Search over 9 crystals that contain aluminium for a minimum direct gap of 1.3 eV, within 0.1 eV. Method: PBE. Program: VASP 6.6.1. One candidate per run. Known mean nearest-neighbour distance, taken from earlier calculations, per candidate:

| candidate | structure | mean nearest-neighbour distance (Å) |
|---|---|---|
| Al3AsP2 | Pmm2 | 2.401 |
| ScAl2InN4 | P3m1 | 1.973 |
| Al12Sb3As8P | Cm | 2.488 |
| ScAl2GaN4 | R-3m | 2.099 |
| AlTlO2 | Fd-3m | 2.150 |
| AlAgS2 | I-42d | 2.351 |
| Al2O3 | Ia-3 | 1.876 |
| Sc4Al2GaN7 | R3m | 2.164 |
| Sc2AlInN4 | I-4m2 | 2.145 |

For crystals that contain aluminium, earlier results indicate that the minimum direct gap is mostly smaller where the mean nearest-neighbour distance is larger. The search uses this to decide which candidate to try.

The first candidate is ScAl2GaN4. Its minimum direct gap is 2.2 eV.

Too high. Next is a crystal with a larger mean nearest-neighbour distance, Sc4Al2GaN7 at 2.164 Å. Result: 1.6 eV.

Above the target. A larger mean nearest-neighbour distance is needed, so Al3AsP2 comes next, with 2.401 Å. Its result is 1.5 eV.

This is too high. The next candidate is Al12Sb3As8P, whose mean nearest-neighbour distance is larger, at 2.488 Å. It gives 1.3 eV.

This is the crystal searched for. The search ends.